# Strain along [0001] under uniaxial stress required for a given volume per atom of TaMo2C3 (P-6m2)

At what strain along [0001] under uniaxial stress does the volume per atom of TaMo2C3 (P-6m2) equal 10.91 Å³ to within 0.01 Å³? This is determined by PBE calculations in VASP 6.6.1. Only the settings -1.6, -0.8, 0, +0.8 and +1.6 % can be computed.

A first calculation at 0 % returns 10.81 Å³. The current result is too low, and stretching a crystal usually gives it more volume. The search therefore moves to +0.8 %. Result: 10.86 Å³. From the last two runs a linear estimate gives about +1.60 %, so the next run is at +1.6 %, the nearest setting to it. It returns 10.91 Å³. The deviation from 10.91 Å³ is within the tolerance. The search is complete after three runs.